For Ba2TaBiO6 (R-3), the aim is to find the biaxial strain in the (0001) plane at which the density comes to 8.17 g/cm³ within 0.01 g/cm³. Calculations with PET-MAD-S 1.6, carried out in UPET, settle the matter. Runs are possible at no settings other than -3, -2, -1 and 0 %, so the question can be answered only to within the spacing of this set.

The first run, at 0 %, gives 8.02 g/cm³.

It is known that stretching a crystal usually lowers its density. With the current value too low, this fixes the side on which the search must continue, and the run with -2 % returned 8.17 g/cm³.

This lies within the tolerance, and the search ends here.